For SrTiAl2O6 (R32), the pressure is sought at which the lattice parameter c comes to 12.702 Å, with a tolerance of 0.010 Å. The runs are r2SCAN calculations performed in VASP 6.6.1. The available runs are restricted to 0, 2.5, 5 and 7.5 GPa, and no intermediate settings can be computed.

The search begins at 5 GPa, where the value is 12.775 Å.
The current value is too high. It is known that pressure usually shortens the lattice parameters. The search therefore moves to 7.5 GPa, which yields 12.702 Å.
Since this is within the tolerance, the search terminates here, having required two runs.